Looking for the share of Ti replaced by Zr that gives BaTiO3 (cubic perovskite) a band gap of 2.55 eV (within 0.07 eV). Using PBE in Quantum ESPRESSO. Crystal structures: relaxed with PBEsol first. The values here were calculated on those. The available settings are 0, 25, 50, 75 and 100 %. Nothing in between can be run.

Run 1, at 50 %, gives 2.33 eV. Too low. Probe at 25 % to find the direction. It gives 2.08 eV.

A line through the last two points hits the target near 72 %. Closest option is 75 %. Got 2.69 eV. None of the settings gives a result within the tolerance. The target, 2.55 eV, lies between the results of the neighbours 50 % and 75 %. 75 % is nearest, with 2.69 eV. A straight line between them gives about 65 % at the target.